The minimum direct gap of LuAlO3 (Imma) is to be brought to 5.074 eV, within 0.004 eV, by adjusting the shear strain between [100] and [010]. All runs use SCAN in GPAW. The geometries were not optimised in these runs but taken from relaxations performed with r2SCAN. Calculations are available only at the following settings: 0, +1.5, +3 and +4.5 %.

The first run, at 0 %, gives 5.065 eV. An extreme setting was used for the first run, and the resulting value fell short of the target. The remaining settings all lie on one side of it. Of these, +3 % came next and gave 5.125 eV. The results at 0 % and +3 % enclose the target. The next run, at +1.5 %, gives 5.075 eV. With this result inside the tolerance, the search stops.

For reference, every run from the preceding account is given below in the sequence in which it was made.

| strain (%) | minimum direct gap (eV) |
|---|---|
| 0 | 5.065 |
| 3 | 5.125 |
| 1.5 | 5.075 |